### Finding the biaxial strain in the (001) plane that gives FeCo (CsCl type) a set strain normal to the plane

LAMMPS 22 Jul 2025 calculations with MEAM guide the search. The target is a strain normal to the plane of -1.304 % for FeCo (CsCl type), within 0.300 %. We vary the biaxial strain in the (001) plane. The runs exist for -2, -1, +1 and +2 %, and for no other settings.

Run one uses +2 % and yields -2.874 %. Physics points the way here: a crystal that is stretched in a plane usually gets thinner across it. With the value too low, we pick +1 %. The result is -1.485 %. The result is within the tolerance, so no further run is needed.